Among 13 crystals of three elements, which has a mean nearest-neighbour distance of 2.570 Å, within 0.040 Å? To find out, we calculated the mean nearest-neighbour distance of one candidate at a time with MACE-MPA-0 in MACE 0.3.16.

We list below the mean atomic mass of all candidates, which is known beforehand.

| candidate | mean atomic mass (u) |
|---|---|
| SiSnC2 (P-4m2) | 42.7 |
| AlCd2Cu (Pm) | 78.8 |
| Si3Sn2Pb3 (P3m1) | 117.9 |
| Si5Ge5Pb2 (P3m1) | 76.5 |
| SrSi2Pb2 (P-3m1) | 111.6 |
| Ti2SnO6 (C2) | 34.5 |
| Ti3MoSi2 (Fmm2) | 49.3 |
| TaCo2Cu (P3m1) | 90.6 |
| Co3Ag3Sb2 (P4mm) | 93.0 |
| NaCdSb (Pnma) | 85.7 |
| Nb2PtRu (P4/mmm) | 120.5 |
| Mn2TeS (P-6m2) | 67.4 |
| LiTaO3 (C2/c) | 47.2 |

The choice is guided by earlier results for crystals of three elements: those with a higher mean atomic mass mostly also have a larger mean nearest-neighbour distance. A first calculation for SrSi2Pb2 gives 2.929 Å. The value lies above the target. A crystal with a lower mean atomic mass is therefore next: NaCdSb, whose mean atomic mass is 85.7 u. It gives 3.015 Å. The result for NaCdSb moved away from the target, against the rule of thumb, so the mean atomic mass is not all that matters here. The search continues nonetheless. Since the result is too high, we moved to a lower mean atomic mass and calculated Ti3MoSi2 (49.3 u), obtaining 2.559 Å. This crystal therefore meets the requirement, and no further candidates need to be calculated.